Target: a maximum zone-centre phonon frequency without LO shift of 122.76 cm⁻¹ for LaY (WC type), within 2.00 cm⁻¹. Setting varied: pressure. Method: LDA in Quantum ESPRESSO 7.5. The data set covers 0, 2, 4 and 8 GPa and no other settings.

Run 1 is at 0 GPa. The result is 103.47 cm⁻¹. The first result, from an end setting, was too low. Settings on one side are all that is left. We try 2 GPa next. The result is 113.72 cm⁻¹. A linear estimate from the last two runs gives about 3.8 GPa. We run at the nearest setting, 4 GPa, and get 123.98 cm⁻¹. This is within the tolerance. The search ends here.